**Crystals that contain magnesium: search for a given shear modulus**

Among 12 crystals that contain magnesium, we looked for a shear modulus of 9.2 GPa to within 2.0 GPa, calculating one candidate at a time with SevenNet-l3i5 in SevenNet. From earlier calculations we had the following values of mean nearest-neighbour distance for the candidates.

| candidate | structure | mean nearest-neighbour distance (Å) |
|---|---|---|
| MgZnF4 | P-42_1m | 2.02 |
| SrMg | CsCl type | 3.63 |
| Mg4Ga2O7 | P6_3/mmc | 1.98 |
| CaMg4PbS6O24 | P-3 | 1.60 |
| Mg2SiSnN4 | C2 | 1.91 |
| Mg2Zn2Cd2SO5 | Cm | 2.06 |
| Mg2ZnGeO4 | P4mm | 2.10 |
| MgZnCdTe3 | P3m1 | 2.76 |
| Mg4ZnCd2O7 | Cm | 2.12 |
| Mg4Zr2SiGeN8 | P1 | 1.94 |
| Mg3AsP | Pmm2 | 2.62 |
| Mg2ZnCdSe4 | C2/m | 2.74 |

The choice followed earlier results for crystals that contain magnesium, in which a larger mean nearest-neighbour distance was mostly accompanied by a lower shear modulus.

The first candidate was Mg2Zn2Cd2SO5, and its shear modulus came out as 28.4 GPa. Since the result was too high, we chose Mg3AsP, with a larger mean nearest-neighbour distance (2.62 Å). Its result was 31.6 GPa. The result for Mg3AsP moved away from the target, against the rule of thumb, so the mean nearest-neighbour distance was not all that counted. The search went on. Since the result was too high, we chose SrMg, with a larger mean nearest-neighbour distance (3.63 Å). Its result was 9.9 GPa. It was within the tolerance, so this crystal was the one sought and the search stopped.